Searching crystals of space group P3m1 that contain sulfur for a target band gap

Aim of this experiment: find, among 12 crystals of space group P3m1 that contain sulfur, one with a band gap of 0.617 eV (tolerance 0.050 eV). Method: PBE+D3(BJ) in Quantum ESPRESSO 7.5, one candidate after the other. Before the search, the mean atomic mass of each candidate is available. The values are these:

\begin{tabular}{lr}
\hline
candidate & mean atomic mass (u) \\
\hline
AlIn2Te2S2 & 82.28 \\
Sn2SeS3 & 68.76 \\
Al4SeS3 & 35.38 \\
Sn2TeSeS2 & 84.69 \\
Ga4Au4Se7S & 103.23 \\
In4SeS3 & 79.30 \\
Al3GaIn4Se6S2 & 71.74 \\
GaCuSb2S5 & 59.68 \\
Ga4SeS3 & 56.76 \\
In8Te3Se3S2 & 100.15 \\
AlGaTl2Se3S & 96.80 \\
SnTeS & 92.79 \\
\hline
\end{tabular}

Among crystals of space group P3m1 that contain sulfur, a higher mean atomic mass mostly goes with a smaller band gap, as earlier results show. We use this to choose which candidate to calculate.

We start with AlGaTl2Se3S and obtain a band gap of 0.325 eV. We are below the target and go to a lower mean atomic mass: the calculation for Sn2TeSeS2, with a mean atomic mass of 84.69 u, yields 0.000 eV. The result for Sn2TeSeS2 moved away from the target, against the rule of thumb. So the mean atomic mass is not all that counts. We continue the search. Since we are below the target, we move to a lower mean atomic mass. Ga4SeS3, at 56.76 u, gives 1.376 eV. Joining the two latest results by a straight line, we expect the target near a mean atomic mass of 72.17 u. We take Al3GaIn4Se6S2, whose mean atomic mass of 71.74 u is nearest, and obtain 0.940 eV. From a linear estimate through the two most recent results, the target should lie at a mean atomic mass of about 82.84 u. The next candidate is AlIn2Te2S2, with 82.28 u, and it gives 0.000 eV. Linear estimate from the last two points: a mean atomic mass of about 75.36 u. The closest remaining candidate is In4SeS3, at 79.30 u, and it yields 0.647 eV. The search ends with In4SeS3, whose value of 0.647 eV meets the target of 0.617 eV, after six runs.